There are 11 point defects in crystals that contain platinum to choose from, and the one wanted has a change in volume per atom of 1.593 %, to within 0.100 %. Its change in volume per atom is found by calculations with rev-vdW-DF2 in VASP 6.6.1, done for one candidate after another. For each candidate, the distance to the site's neighbours has been calculated before, and the values are given in the table below.

| candidate | crystal structure | defect | mean distance to neighbours (Å) |
|---|---|---|---|
| PtSnS4 | P3m1 | Bi-doped, cell of 24 atoms | 2.7091 |
| Pt2SnSe6 | P-3m1 | 12.5% In | 2.7345 |
| PtTeSe | C2/m | 8.33% In | 2.7527 |
| Pt4Se5S3 | P3m1 | Sb-doped, cell of 36 atoms | 2.7314 |
| PtGeSb2Te5 | P3m1 | 25% Sn | 3.1332 |
| ZrPtSe2S2 | P3m1 | Cl-doped, cell of 24 atoms | 2.6809 |
| Pt3TeSe5 | P3m1 | 5% Cl | 2.6000 |
| PtSe2 | CdI2 type | Sb-doped, cell of 27 atoms | 2.7150 |
| PtSn2SeS5 | P3m1 | Fe-doped, cell of 36 atoms | 2.3401 |
| Pt3Se5S | P3m1 | Cr-doped, cell of 36 atoms | 2.4874 |
| Pt3TeSe2S3 | Cm | In-doped, cell of 27 atoms | 2.7294 |

The choice of candidates was guided by a trend seen in earlier results for point defects in crystals that contain platinum: those with a larger distance to the site's neighbours mostly have a larger change in volume per atom.

For the first candidate, Pt3TeSe5 with 5% Cl, the calculated change in volume per atom is 0.121 %.

The result lies below the target, so PtTeSe with 8.33% In is tried next, as its distance to the site's neighbours is larger (2.7527 Å). It gives 1.634 %.

Since this lies within the tolerance, this crystal is the one being searched for.